At which pressure does the entropy at 298 K of PbTiO3 (P4mm) reach 24.15 J/(K·mol of atoms), within 0.07 J/(K·mol of atoms)? Calculations with PET-OMAD-S in UPET are used to find it. Runs are possible at 0, 5, 10 and 20 GPa only.

At 0 GPa, the result is 25.45 J/(K·mol of atoms). The value from the first run, taken at a range limit, exceeds the target. The search continues on the one open side with 10 GPa, which gives 24.90 J/(K·mol of atoms).

The last two results, joined by a straight line, reach the target at about 23.6 GPa. At 20 GPa, the nearest available setting, the result is 24.14 J/(K·mol of atoms). This matches the target within tolerance. Three runs in total.